A screen of crystals that contain arsenic for a given volume per atom

We look for a volume per atom of 26.73 Å³, within 0.90 Å³, among 14 crystals that contain arsenic. Each candidate is calculated separately. The method is vdW-DF-cx, the program SIESTA.

The table gives the known mean atomic mass of each candidate.

| candidate | mean atomic mass (u) |
|---|---|
| AgAsBr4 (C2/m) | 83.7 |
| GaInAs2 (P3m1) | 83.6 |
| InAs (rock salt) | 94.9 |
| SiPbAs2 (I-42d) | 96.3 |
| In2CdSiAs4 (I-42m) | 83.7 |
| CoAgAs4 (P2_1/c) | 77.7 |
| B4AsPN2 (P-42m) | 22.1 |
| GaInCdSiAs4 (I-4) | 78.1 |
| In2SbAs (P-4m2) | 106.6 |
| In5Sb4As (R3m) | 113.6 |
| LiAsO3 (R-3) | 26.0 |
| Al2GaSbAs2 (P3m1) | 65.9 |
| GaInSbAs (R3m) | 95.3 |
| Al3As2P (I-4m2) | 43.6 |

Earlier results for crystals that contain arsenic show a pattern. Those with a higher mean atomic mass mostly have a larger volume per atom. We use this to choose the next candidate.

We start with GaInSbAs. The result is 29.33 Å³. This is too high. So we pick a crystal with a lower mean atomic mass: AgAsBr4, with 83.7 u. It gives 27.98 Å³. Linear estimate puts the mean atomic mass at about 73.0 u, so CoAgAs4 (77.7 u) is next. It gives 17.93 Å³. A linear estimate through the two most recent results gives a mean atomic mass of about 83.0 u. Of the candidates still available, GaInAs2 lies nearest at 83.6 u, and its result is 26.36 Å³. The result is close enough to 26.73 Å³, and the search stops here.